GaP (zinc blende): pressure required for a target Poisson's ratio

For GaP (zinc blende), the pressure giving a Poisson's ratio of 0.246 within 0.001 is sought by calculation (PBEsol, Quantum ESPRESSO 7.5). Only the following settings are open for runs: 0, 0.5, 1 and 2 GPa.

Starting at 1 GPa, the result is 0.251. The value is above the target, and the direction is not yet known. Second run at 2 GPa gives 0.259.

From a linear estimate through the last two points, the target lies at about 0.38 GPa. The nearest setting available is 0.5 GPa, which gives 0.247. The target was 0.246, and this result is within tolerance. Done.